Goal of this search: a minimum direct gap of 8.517 eV for BN (zinc blende), with a tolerance of 0.020 eV. The setting varied is shear strain between [110] and [001]. Calculations use PBEsol in VASP 6.6.1. Only a limited set of settings is available. It consists of 0, +0.75, +1.5 and +2.25 %.

The first run, at 0 %, gives 8.790 eV. At the end of the range, the first run gave a value that is too high. That leaves settings on one side only. Next is +0.75 %, which gives 8.665 eV. A straight line through the last two runs reaches the target near +1.64 %. The closest available setting is +1.5 %. It gives 8.527 eV. The result matches 8.517 eV within the tolerance. We stop here.